The task is to find the biaxial strain in the (001) plane at which IrGe (Pnma) has a volume per atom of 16.484 Å³, within 0.010 Å³. I use optB88-vdW in SIESTA 5.4.2 for the calculations. I can only run the calculations at -1, -0.5, 0, +0.5 and +1 %, so the answer must be picked from these settings.

I begin with 0 %, which yields 16.340 Å³.
With the value too low, I look at what we know: stretching a crystal usually gives it more volume. This points me to +0.5 %, and that run gives 16.413 Å³.
A straight line through the last two runs reaches the target at about +0.99 %. The nearest setting available is +1 %, and it gives 16.489 Å³.
Close enough: the search finishes here, after three runs in total.

The following table gathers the runs described above, listed in the order I ran them.

```
strain (%)	volume per atom (Å³)
0	16.340
0.5	16.413
1	16.489
```